## Searching crystals of space group P2/m for a target shear modulus

Which of 11 crystals of space group P2/m has a shear modulus of 208.76 GPa, within 7.00 GPa? The shear modulus is calculated with PET-OMat-S in UPET, one candidate at a time. The mean nearest-neighbour distance of every candidate is known from earlier calculations:

| candidate | mean nearest-neighbour distance (Å) |
|---|---|
| Zr4Si3Ge | 2.727 |
| Co4NiCu2Ir | 2.517 |
| Ta3NbO8 | 2.018 |
| CrMo3N4 | 2.117 |
| Pb6Te2SeS3 | 3.076 |
| YScGaInN4 | 2.229 |
| TaMo7 | 2.729 |
| TiVW2 | 2.659 |
| MgReS4 | 2.353 |
| NiPdTe2Se2 | 2.497 |
| MnWB8 | 1.839 |

For crystals of space group P2/m, earlier results show mean nearest-neighbour distance and shear modulus mostly moving in opposite directions. A larger mean nearest-neighbour distance therefore points to a lower shear modulus.

For Pb6Te2SeS3, the first candidate, the shear modulus comes out as 23.23 GPa.

This is too low, so the next candidate has a smaller mean nearest-neighbour distance: Ta3NbO8, at 2.018 Å. It gives 100.49 GPa.

Since the result lies below the target, MnWB8 comes next, with a smaller mean nearest-neighbour distance of 1.839 Å. Its value is 204.48 GPa.

This crystal is the one sought, and the search ends.